Picking from crystals that contain cadmium by band gap

Which of these 12 crystals that contain cadmium reaches a band gap of 1.70 eV within 0.10 eV? Running them in turn with HSE06@PBE in GPAW. Before these runs, all structures were relaxed with r2SCAN. Known mean atomic mass for each candidate:

```
candidate           mean atomic mass (u)
CdAgHCO3 (P-6m2)                    40.2
CdHgS2 (Pmn2_1)                     94.3
MgCd3HgSe5 (Cm)                     95.7
Y2CdP2Br2 (R3m)                     73.1
In2CdS4 (spinel)                    67.2
Ca10ZnCdO12 (C2/m)                  32.1
AlCdS2Cl (P2/m)                     47.8
CdSnO2 (P2_1/m)                     65.8
CsLuCdSe3 (Cmcm)                   109.5
Sr2CdWO6 (Imm2)                     56.7
Zn2Cd2SeS3 (P3m1)                   66.3
Zn2Cd3Sn3O8 (C2)                    59.5
```

For crystals that contain cadmium, a higher mean atomic mass mostly goes with a smaller band gap. That is from earlier results. We use it to pick the next candidate.

First calculation, CdSnO2: 1.16 eV. Under target, so lower mean atomic mass next. Candidate Sr2CdWO6, mean atomic mass 56.7 u. Result: 4.79 eV. The value is too high. With a higher mean atomic mass of 59.5 u, Zn2Cd3Sn3O8 is next and gives 1.35 eV. Result: none. Wanted a crystal with a mean atomic mass between 56.7 u and 59.5 u. This follows from the results so far and the rule that guided the search. No remaining candidate has a value there. Zn2Cd3Sn3O8 was nearest, at 1.35 eV.